Search for the biaxial strain in the (001) plane that gives MnFe2Co2 (Fmmm) a target density

At which biaxial strain in the (001) plane does the density of MnFe2Co2 (Fmmm) come to 8.62 g/cm³, within 0.01 g/cm³? Calculations with PBEsol, run in VASP, are used to answer this. Calculations are possible at 0, +0.75, +1.5 and +2.25 % and at no other setting.

A first run at +2.25 % gives 8.46 g/cm³. The value so far is too low. Since stretching a crystal usually lowers its density, +0.75 % was run next. It gave 8.62 g/cm³. With this, the target of 8.62 g/cm³ is matched within the tolerance. The search ends here.